In this example we search 10 crystals of space group Imm2 that contain copper for one with a Young's modulus of 202.1 GPa, within 7.0 GPa. Each candidate's Young's modulus is calculated in turn with PET-OMat-S in UPET. Earlier calculations provide the following values of the mean nearest-neighbour distance for the candidates.

```
candidate	mean nearest-neighbour distance (Å)
TiAl2Cu	2.67
YZnCu	2.69
CuAuSn2	2.68
AlNiCu	2.50
NiCuRh	2.57
CoNiCu	2.49
CoCuRu	2.54
AlCo2Cu2	2.49
CuGe2Te2Se	2.55
Co3NiCu	2.45
```

Earlier results for crystals of space group Imm2 that contain copper show that those with a larger mean nearest-neighbour distance mostly have a lower Young's modulus. We use this to guide our choice.

First, Co3NiCu: the calculation gives 219.3 GPa. That is too high, so we pick a crystal with a larger mean nearest-neighbour distance: CoNiCu, whose mean nearest-neighbour distance is 2.49 Å. It gives 198.2 GPa. That is close enough to the target of 202.1 GPa, so the search ends with this crystal.